The search covers 13 crystals that contain aluminium, with the goal of a minimum direct gap of 2.533 eV to within 0.100 eV. Candidates are calculated one by one with HSE06 as implemented in the unnamed plane-wave code. Structural relaxation was done separately, with r2SCAN, before the properties were calculated. The table lists each candidate together with its mean atomic mass, which is already known.

```
candidate             mean atomic mass (u)
Al7Sb6As (R3m)                       71.03
Al2AsP (P3m1)                        39.96
AlCdNO (Pmc2_1)                      42.35
Mg2AlAgSe4 (I-42m)                   62.42
AlP (P4_2/mnm)                       28.98
Al2In3P5 (I-4m2)                     55.33
Sc2Al2Ga2InN7 (Imm2)                 35.44
AlGa2In2Sb5 (R3m)                   100.49
ScAlO3 (P4/mbm)                      23.99
Al3InBAs5 (R3m)                      58.12
AlGa2In2N5 (I-4m2)                   46.61
AlIn7N8 (Cm)                         58.92
SrTiAl2O6 (P4/mmm)                   28.54
```

In earlier results for crystals that contain aluminium, those with a higher mean atomic mass mostly had a smaller minimum direct gap. The search relies on this trend when choosing candidates.

1. Starting with AlIn7N8, the search obtains a minimum direct gap of 1.114 eV.
2. Because the last result is too low, the search moves to a crystal with a lower mean atomic mass, namely AlP (28.98 u). The result is 2.582 eV.

This is close enough to the target of 2.533 eV, and the search among the crystals ends here.